Selecting from crystals of three elements by volume per atom

Using CHGNet 0.3.0 in the chgnet package, the volume per atom is calculated for candidates from 11 crystals of three elements in turn until one lies within 0.500 Å³ of 12.871 Å³. For each candidate, the mean atomic mass is available in advance:

| candidate | mean atomic mass (u) |
|---|---|
| BaZrO3 (I4/m) | 55.31 |
| GaAlN2 (P-4m2) | 31.18 |
| TaV3O10 (P1) | 35.27 |
| In3Ni2Pd (Cmmm) | 94.71 |
| YIr2Si2 (I4/mmm) | 105.90 |
| NaBiS2 (R-3m) | 74.02 |
| GaFeO3 (R32) | 34.71 |
| CeSO (half-Heusler) | 62.73 |
| GaAlAs2 (Cm) | 61.64 |
| GaIn3N4 (Cm) | 58.78 |
| Tl2SnF6 (P-3m1) | 71.27 |

Earlier results for crystals of three elements show that those with a higher mean atomic mass mostly have a larger volume per atom. This guides the choice of the next candidate.

1. For the first candidate, CeSO, the volume per atom comes out as 19.021 Å³.
2. Above target. Next is GaAlN2, chosen for its lower mean atomic mass (31.18 u), with the result 11.167 Å³.
3. Fitting a straight line to the last two points gives a target mean atomic mass near 38.03 u. TaV3O10, with 35.27 u, is the nearest candidate left and gives 11.410 Å³.
4. To bring the value up, BaZrO3 is calculated next, with a higher mean atomic mass of 55.31 u. It yields 18.122 Å³.

No remaining candidate has a mean atomic mass between 35.27 u and 55.31 u, which is where the results and the search rule place the wanted crystal. The search therefore ends without a match after four runs. Of the crystals computed, TaV3O10 came closest, with 11.410 Å³.